Among 11 crystals that contain lead, we look for a minimum direct gap of 2.72 eV within 0.08 eV, computing each candidate with PBEsol in CP2K. Earlier calculations give the formation energy for every candidate, as the following table shows.

| candidate | formation energy (eV/atom) |
|---|---|
| HfTiPb2O6 (Fm-3m) | -2.5403 |
| GePbTeS (R3m) | -0.3260 |
| NbGaPb2O6 (P4/mmm) | -1.9169 |
| ScTaPb2O6 (I4/m) | -2.4542 |
| Sr2TiPbO6 (I4/m) | -2.4814 |
| Pb2SbBr (P3m1) | -0.3430 |
| ZrTiPb2O6 (R3m) | -2.4709 |
| PbZrO3 (P4mm) | -2.5577 |
| ZrHf2Pb3O9 (Cm) | -2.6196 |
| BaZr2PbO6 (Amm2) | -2.9724 |
| Ti2Pb3O7 (I4/mmm) | -2.1622 |

Among crystals that contain lead, a higher formation energy has mostly gone together with a smaller minimum direct gap in earlier results, and the search makes use of this. We start with BaZr2PbO6. The calculation gives 3.73 eV. Since the result is too high, we go to a higher formation energy: Ti2Pb3O7, at -2.1622 eV/atom, gives 1.75 eV. The last two results define a line that meets the target at a formation energy of roughly -2.5591 eV/atom. We choose PbZrO3, with -2.5577 eV/atom, and get 2.48 eV. A straight line through the last two results puts the target at a formation energy of about -2.6877 eV/atom. Among the remaining candidates ZrHf2Pb3O9 comes nearest (-2.6196 eV/atom), and it gives 2.74 eV. With its value inside the tolerance around the target of 2.72 eV, this crystal completes the search after four runs.